Finding a target elastic constant C13 among crystals that contain silicon

The goal is a crystal with an elastic constant C13 of 136.1 GPa. A deviation of up to 4.0 GPa is accepted. There are 10 crystals that contain silicon to choose from. We calculate them one by one with PET-OMat-S in UPET 0.3.1.

Earlier calculations give the formation energy of each candidate. The table lists these values.

| candidate | formation energy (eV/atom) |
|---|---|
| Si4PbC5 (I-4m2) | 0.19 |
| Ti3Mo3SiGe2 (P-62m) | −0.53 |
| LiAgSi2B2 (P-3m1) | 0.14 |
| HfSi5C6 (P3m1) | −0.15 |
| V2CoIrSi8 (R3m) | −0.28 |
| TaW2Si3Ge3 (I4mm) | −0.16 |
| Ti3W3SiGe2 (P-62m) | −0.42 |
| Si3Ge5Sn3C (P3m1) | 0.26 |
| TiNiSi (P-62m) | −0.79 |
| Si2Ge3Sn2C (R3m) | 0.50 |

Among crystals that contain silicon, earlier results link a higher formation energy to a lower elastic constant C13 in most cases. This guides the search.

The first candidate is Si2Ge3Sn2C. Its elastic constant C13 comes out at 40.3 GPa. Since the result is too low, Ti3W3SiGe2 comes next. Its formation energy of −0.42 eV/atom is lower. The calculation gives 139.8 GPa. This is the crystal that was looked for. The search took two runs.